Search among 9 crystals with the Heusler structure that contain iridium for a density of 9.547 g/cm³, within 0.200 g/cm³. Each density is calculated separately, with r2SCAN in the unnamed code. For each candidate the mean atomic mass is available in advance:

```
candidate  mean atomic mass (u)
Ta2IrW                      184
Al2CuIr                      77
Al2CoIr                      76
LiSc2Ir                      72
Al2PtIr                     110
TiZnIr2                     124
LiIr2Si                     105
IrWGe2                      130
Al2RhIr                      87
```

In crystals with the Heusler structure that contain iridium, the density is mostly higher where the mean atomic mass is higher. Earlier results show this, and we use it to choose. The first candidate is LiSc2Ir. Its density comes out at 6.933 g/cm³. The result is below the target. So the next pick is Al2RhIr, with a higher mean atomic mass of 87 u. It gives 10.885 g/cm³. From the last two results, a straight line gives a mean atomic mass of about 82 u. The candidate Al2CuIr, at 77 u, is nearest. It gives 9.657 g/cm³. The result is within the tolerance. The search ends with this crystal.